For TiTa (Cmmm), the strain along [100] under uniaxial stress is sought at which the maximum zone-centre phonon frequency without LO shift comes to 168.3 cm⁻¹, with a tolerance of 0.4 cm⁻¹. Each run is a PBE calculation in CP2K. Calculations are available only at -2.4, 0, +1.2 and +2.4 %.

The search starts at 0 %, where the result is 166.7 cm⁻¹. Since the result is too low and its dependence on the setting is not yet known, a second run follows at -2.4 %. It yields 162.2 cm⁻¹. A straight line through the previous two results crosses the target at about +0.9 %. Taking the nearest available setting, +1.2 %, yields 168.6 cm⁻¹. With this result inside the tolerance, the search is complete.

For reference, the runs described above are listed below in the sequence in which they were made.

| strain (%) | max. phonon at Γ, no LO shift (cm⁻¹) |
|---|---|
| 0 | 166.7 |
| -2.4 | 162.2 |
| 1.2 | 168.6 |